Selection by transverse speed of sound among crystals of four elements

The transverse speed of sound of 12 crystals of four elements is calculated one candidate at a time, with r2SCAN+rVV10 in VASP 6.6.1, until one comes within 0.10 km/s of 1.47 km/s. The mean nearest-neighbour distance of each candidate, known from earlier calculations, is listed in the following table.

```
candidate	structure	mean nearest-neighbour distance (Å)
Sc2AlInN4	Cmmm	2.17
CdHgSeS	Pmm2	2.58
SrTi2PbO6	Fm-3m	2.12
MgCdHgTe3	P3m1	2.81
YAlGa2N4	P2/m	2.10
MgCdHgS3	P3m1	2.49
Ba2NiMoO6	Fm-3m	2.12
BaSrTi2O6	Fm-3m	2.14
AlGaTl2Se4	I-42m	2.61
YSc2AlN4	P2/m	2.22
YAlIn2N4	P2/m	2.21
MgCdHgSe3	P3m1	2.61
```

Earlier results for crystals of four elements show that a larger mean nearest-neighbour distance mostly goes with a lower transverse speed of sound. This tendency guided the choice of candidates.

The first candidate is MgCdHgS3, with a calculated transverse speed of sound of 1.82 km/s. This result is too high, so a crystal with a larger mean nearest-neighbour distance is taken next: CdHgSeS, with 2.58 Å. It gives 1.45 km/s. Its value lies within the tolerance, and it is thus the crystal sought.